The task is to find which of 10 crystals that contain aluminium has a minimum direct gap of 7.3 eV, within 0.2 eV. We calculate the minimum direct gap for one candidate at a time with r2SCAN+D3(BJ) in GPAW. The crystal structures had been relaxed with LDA before these calculations. For every candidate, the mean atomic mass is known beforehand and listed here.

```
candidate  structure  mean atomic mass (u)
AlGa2Sb3        P3m1                  88.6
Ga3AlAs4          Cm                  67.0
Al3AsP2         Imm2                  36.3
Al2O3           R-3c                  20.4
Al3As2P         Imm2                  43.6
AlGa2As3        P3m1                  65.2
Ga3AlN4           Cm                  36.5
Al4GaAs5        Imm2                  55.2
AlN         wurtzite                  20.5
AlAgH2CO5       Imma                  22.9
```

For crystals that contain aluminium, earlier results suggest that the mean atomic mass and the minimum direct gap move in opposite directions: a higher mean atomic mass mostly means a smaller minimum direct gap. The choice of candidate follows this rule.

The first candidate is AlGa2As3, and its minimum direct gap comes out as 1.5 eV. Too low. We pick Al2O3, whose mean atomic mass is lower at 20.4 u, and obtain 7.4 eV. With this result, the crystal we were after has been found.